Pressure and the lattice parameter a of AlRh (CsCl type)

Calculations with rSCAN in GPAW are used to determine the pressure at which AlRh (CsCl type) has a lattice parameter a of 2.965 Å, within 0.003 Å. Because the runs were restricted to 0, 3, 6 and 12 GPa, intermediate settings are not considered here.

For the first run, at 6 GPa, the value obtained is 2.960 Å.

It is known that pressure usually shortens the lattice parameters. With the current value too low, the search therefore continues at 3 GPa, where the result is 2.973 Å. The target 2.965 Å falls between the results for 3 GPa and 6 GPa, which are adjacent settings. Both miss the tolerance. Closest: 6 GPa, at 2.960 Å. A straight line between the two results crosses the target near 4.8 GPa.